Using DD-RSH-CAM in the unnamed code, we calculate the minimum direct gap of 13 crystals that contain aluminium one at a time until one comes to 1.19 eV, within 0.20 eV. Structural relaxation was carried out earlier with r2SCAN and not repeated for these calculations.

As a guide, the following table lists the mean atomic mass of each candidate, which is known beforehand.

| candidate | structure | mean atomic mass (u) |
|---|---|---|
| Al2Ga3Sb5 | Imm2 | 87 |
| AlAgSe2 | I-42d | 73 |
| Al2Ga3N5 | Imm2 | 33 |
| Al2Ga3As5 | Imm2 | 64 |
| AlIn3O6 | R3 | 47 |
| NbAlO4 | C2/m | 31 |
| Ba2TaAlO6 | Fm-3m | 58 |
| Al2TeSe4 | I4/m | 71 |
| AlCdNO | Pmc2_1 | 42 |
| AlSe | Pnnm | 53 |
| Al2Ga3P5 | Imm2 | 42 |
| CaAlNO | Pmc2_1 | 24 |
| ZnAlNO | Pmc2_1 | 31 |

For crystals that contain aluminium, previous results suggest that the minimum direct gap is mostly smaller where the mean atomic mass is higher. The choice is guided by this.

Our first choice is AlSe. Its minimum direct gap is 2.67 eV.

To bring the value down, we pick AlAgSe2, whose mean atomic mass of 73 u is higher. This yields 2.82 eV.

The result for AlAgSe2 runs against the guide and away from the target, which shows that the mean atomic mass alone does not settle the matter. The search continues. To bring the value down, we pick Al2Ga3Sb5, whose mean atomic mass of 87 u is higher. This yields 1.25 eV.

The search is therefore over: this crystal meets the requirement.